## Matching a desired band gap within a set of crystals of space group P3m1 that contain oxygen

The task is to find, among 11 crystals of space group P3m1 that contain oxygen, a crystal whose band gap is 4.79 eV, allowing a deviation of 0.20 eV. We calculate the candidates one after another with HSE06 in VASP. The crystal structures used here had previously been relaxed with PBE+D3(BJ).

For every candidate the mean atomic mass is already known, as listed in the following table.

```
candidate  mean atomic mass (u)
CdH2O2                    29.28
SrGeCO                    47.06
YScO3                     36.37
GePbCO                    76.96
GeSnCO                    54.84
ScAlO3                    23.99
BaGeCO                    59.49
ScGaO3                    32.54
ScInO3                    41.55
CeSO                      62.73
ZrMoTeO8                  40.25
```

Within crystals of space group P3m1 that contain oxygen, earlier results show that the band gap is mostly smaller when the mean atomic mass is higher. This observation guides the choice that follows. The first candidate is GePbCO, with a calculated band gap of 0.00 eV. The result falls short of the target. Following the rule of thumb, we move to a lower mean atomic mass and calculate YScO3, whose mean atomic mass is 36.37 u. The result is 5.35 eV. From a straight line through the last two results we estimate a mean atomic mass of about 40.62 u. The best match among the remaining crystals is ZrMoTeO8 (40.25 u), for which we find 4.83 eV. With this result we have found the crystal we were looking for, and no further candidates need to be examined.